**Finding the biaxial strain in the (0001) plane that gives WMoSe3S (P3m1) a chosen volume per atom**

Calculations with PBE+D3(BJ) in GPAW locate the biaxial strain in the (0001) plane at which the volume per atom of WMoSe3S (P3m1) comes to 18.78 Å³, accepting a deviation of 0.06 Å³. We compute this quantity only at -2, -1, 0, +1 and +2 %.

A first calculation at 0 % gives 19.10 Å³. So far the value is too high. The known trend that stretching a crystal usually gives it more volume points toward -2 %, and the run there produces 18.49 Å³.

The straight line through the two most recent points crosses the target at roughly -1.0 %. Running at -1 %, as close as the settings allow, gives 18.79 Å³. This result lies within the tolerance, and the search ends.